Locating the biaxial strain in the (010) plane at which Zn2Al3InO8 (Cm) attains a given minimum direct gap

Using PBE in VASP, we determined the biaxial strain in the (010) plane required for the minimum direct gap of Zn2Al3InO8 (Cm) to equal 2.178 eV within 0.010 eV. Runs are available at -4.5, -3, -1.5 and 0 % and at no other settings.

The search started at 0 %, where the value obtained was 2.104 eV. The result at the limiting setting was too low, which left a single direction open for the search. The value obtained with −1.5 % was 2.184 eV. This meets the target: at −1.5 %, the value is 2.184 eV, reached after two runs.